The task is to find the thickness of a film with (10-10) faces giving ZnO (wurtzite) an electron affinity of 4.430 eV, to within 0.020 eV. Runs are done with HSE06@PBE in GPAW 26.7.0. Relaxation of the structures was done earlier, with PBE. Runs are possible only at 5.7, 8.5, 11.4 and 14.2 Å.

The first run, at 14.2 Å, gives 4.932 eV. Since the first run, at an extreme setting, came out too high, settings on only one side are left. Next: 8.5 Å, giving 4.729 eV. Still short of the target after a step in the right direction. The next run, at 5.7 Å, gives 4.439 eV. That lies within tolerance of the target of 4.430 eV. The search ends after three runs.